The question now is at which strain along [100] under uniaxial stress the mean nearest-neighbour distance of AlGaIn3Sb5 (Cm) reaches 2.705 Å, to within 0.001 Å. I answer it with PET-MAD-S 1.6+D3(BJ) calculations in UPET. My calculations are limited to the following settings: 0, +0.5, +1 and +1.5 %.

At 0 % I obtain 2.696 Å. Since the value is too low and stretching a crystal usually moves its atoms apart, I shift to +1 %. The result there is 2.702 Å. A straight line through the last two runs reaches the target at about +1.50 %. The nearest setting available is +1.5 %, which gives 2.705 Å. This is near enough to 2.705 Å, and the search is finished.